To find a crystal among 8 crystals of space group P2_1/m with a minimum direct gap of 0.4 eV (within 0.1 eV), I calculated candidates one at a time using PBE in GPAW. For the structures themselves, a prior relaxation with PBE+D3(BJ) was used. Each candidate's mean atomic mass is already available and listed here.

| candidate | mean atomic mass (u) |
|---|---|
| TiS3 | 36.0 |
| HfS3 | 68.7 |
| BiSbSe2I2 | 123.7 |
| ZrS3 | 46.9 |
| BiSbSe2Cl2 | 93.3 |
| BiSbSe2Br2 | 108.1 |
| ZnSnO2 | 54.0 |
| CdSnO2 | 65.8 |

Among crystals of space group P2_1/m, a higher mean atomic mass mostly goes with a larger minimum direct gap, at least in earlier results. That is a useful guide here.

1. For ZrS3, the first candidate, the calculation gives 1.2 eV.
2. That is too high, so a crystal with a lower mean atomic mass comes next: TiS3, whose mean atomic mass is 36.0 u. It gives 0.3 eV.

This crystal matches 0.4 eV within tolerance, which ends the search.